The aim is to identify, from 11 crystals that contain tungsten, a crystal whose transverse speed of sound equals 2.507 km/s with a tolerance of 0.080 km/s. Candidates are calculated one after another with PET-MAD-S 1.6 in UPET 0.3.1. For each candidate, the mean atomic mass is available in advance and is shown below.

```
candidate	mean atomic mass (u)
W2S3O3 (Fmmm)	63.98
WMoC (P2_12_12)	97.27
W3MoSi8 (Immm)	72.68
TiWBi2O8 (C2)	64.80
RuWMo2 (Heusler)	119.20
WMoO6 (P4/nmm)	46.97
W2MoSi5Ge (Cm)	75.19
VW2N3 (R32)	76.77
Hf2WMoSi4 (Pmm2)	93.64
TiTaVWC2 (Pm)	81.27
Al2W4CN (P-3m1)	101.92
```

In the case of crystals that contain tungsten, earlier work shows that a higher mean atomic mass is largely associated with a lower transverse speed of sound, and the search is steered accordingly.

We begin with TiTaVWC2, for which the transverse speed of sound is 3.128 km/s.

With the value too high, a higher mean atomic mass is sought, and Al2W4CN (101.92 u) is selected. It returns 2.858 km/s.

A linear estimate from the last two results suggests that the target corresponds to a mean atomic mass near 128.77 u. The nearest remaining candidate is RuWMo2, with 119.20 u, which yields 2.202 km/s.

The search concludes without identifying a suitable crystal. The data gathered so far, together with the search criterion, place the required mean atomic mass in the range 101.92 u to 119.20 u, yet no candidate still awaiting calculation lies in this range. The nearest value, 2.202 km/s, belongs to RuWMo2.